**A screen of crystals that contain zinc by band gap**

To find a crystal with a band gap of 3.17 eV, within 0.10 eV, candidates from a set of 15 crystals that contain zinc are calculated one by one. The calculations use r2SCAN in VASP. The crystal structures had been relaxed with PBEsol before these calculations were made.

Each candidate's mean atomic mass was available from the start and is listed below.

```
candidate,mean atomic mass (u)
Zn3Hg2Te3S2 (Cm),104.42
ZnCuO2 (P3m1),40.23
MgZnCd2Se4 (P3m1),78.80
MgZn2CdSe4 (Cm),72.92
Mn3Zn4Fe (P4/mmm),60.27
Zn2Cd2Te2SeS (Amm2),90.23
ZnPd2 (Pnma),92.74
Zn5Se4S (R3m),67.48
ZnSiO3 (R-3c),28.29
TiZn2 (P6_3/mmc),59.54
MgZnO2 (Pmn2_1),30.42
CaZnC2O6 (R-3),22.55
ZnPdPb2 (Pmm2),146.55
Zn3Ni4Si3 (Pm),51.52
Mg2ZnCdO4 (Pmm2),36.30
```

Among crystals that contain zinc, earlier results suggest that the band gap mostly falls as the mean atomic mass rises. The search uses this to choose the next candidate. The search starts with CaZnC2O6, whose band gap turns out to be 4.74 eV. That is above the target. The next candidate therefore has a higher mean atomic mass: TiZn2, at 59.54 u, which gives 0.00 eV. Drawing a straight line through the last two points gives a mean atomic mass of roughly 34.80 u for the target, and the nearest remaining candidate, Mg2ZnCdO4 (36.30 u), yields 1.95 eV. That is below the target. The next candidate therefore has a lower mean atomic mass: ZnSiO3, at 28.29 u, which gives 3.14 eV. The search stops here, since this crystal is the one that was looked for.